I search for the share of Rh replaced by Au that gives MgRh (CsCl type) a volume per atom of 16.765 Å³, within 0.100 Å³. The runs use LDA in GPAW. Keep in mind that the setup allows 0, 25, 50, 75 and 100 % and nothing else.

The first result, at 50 %, is 15.256 Å³. That is too low, and one run does not tell me which way to go, so I make a second run at 75 %. It gives 16.001 Å³. The value moves toward the target without reaching it, so I go on to 100 % and get 16.719 Å³. That is within the tolerance, and the search stops here.